Among 10 crystals that contain hafnium, a crystal with a minimum direct gap of 1.4 eV, within 0.1 eV, is sought. Candidates are calculated one after another with PBE, using VASP.

Values of the formation energy from earlier calculations are available for all candidates and are collected below.

```
candidate,formation energy (eV/atom)
ZrHfSn2O8 (Cmm2),-2.5303
Li6Hf2S7 (C2/c),-1.4532
BaHf2SnO6 (P4/mmm),-2.9109
Li2HfF6 (P-31m),-3.4839
Sr2HfPbO6 (Amm2),-2.4874
Sc2Hf2InN5 (R-3m),-1.4803
Hf3Si3N8 (R3),-1.1480
HfTiO4 (P-4m2),-3.1783
Zr3HfO8 (C2/m),-3.4470
HfZn2PbO6 (R3),-1.8299
```

For crystals that contain hafnium, the minimum direct gap is mostly smaller where the formation energy is higher, according to earlier results. This relation informs the selection.

The first candidate is ZrHfSn2O8, with a calculated minimum direct gap of 2.4 eV.

This is above the target, so a crystal with a higher formation energy is taken next. The choice is HfZn2PbO6, whose formation energy is −1.8299 eV/atom, and it gives 1.4 eV.

The result matches the target of 1.4 eV within the tolerance, so this crystal is the one sought, found after two runs.